Out of 13 films with (110) faces, we want the one with a work function of 3.97 eV, give or take 0.05 eV. Each candidate gets its own vdW-DF-cx run in SIESTA 5.4.2.

We already know the mean nearest-neighbour distance of each candidate from earlier calculations. Here they are.

```
candidate	crystal structure	film	mean nearest-neighbour distance (Å)
GaBi(110)	zinc blende	6.7 Å	2.7792
YBi(110)	rock salt	13.2 Å	3.0870
MnFePt2(110)	–	8 Å, Mn at the surface	2.6497
FePt(110)	–	8 Å, Fe at the surface	2.6277
Si2Sn(110)	I4/mmm	4.7 Å	2.6568
FeNiPt2(110)	–	8 Å, Ni at the surface	2.5442
MnNi(110)	CsCl type	6.2 Å	2.4352
Al(110)	fcc	5.7 Å	2.8245
V2MnCo(110)	P4/mmm	6.1 Å	2.3929
PtRu(110)	P4/mmm	9.5 Å	2.6486
Co3Ni(110)	P4/mmm	6.9 Å	2.3940
NiPt(110)	P4/mmm	5.7 Å	2.5726
HfRu(110)	CsCl type	6.8 Å	2.7340
```

In films with (110) faces, earlier results link the two the other way round. A larger mean nearest-neighbour distance mostly means a smaller work function. We let that steer the choice.

Start with YBi(110). It comes out at 3.62 eV. The value is too low, so we move to a smaller mean nearest-neighbour distance. We take Al(110) (2.8245 Å) and get 3.96 eV. So this is the crystal we were looking for.